Task: find the share of S replaced by Se at which InS (Pnnm) has a mean nearest-neighbour distance of 2.610 Å ± 0.006 Å, using PBEsol in the unnamed plane-wave code. No setting other than 0, 25, 50, 75 and 100 % can be run.

Starting point: 25 %, giving 2.542 Å.
Since one run cannot tell which way raises the value, the next run is at 0 %, giving 2.517 Å.
The linear estimate from the last two runs is about 93 %, so the next run is at 100 %, the closest available setting: 2.644 Å.
A straight line through the last two runs reaches the target near 73 %. The nearest available setting is 75 %, which gives 2.607 Å.
That meets the target 2.610 Å within the tolerance. Search complete after four runs.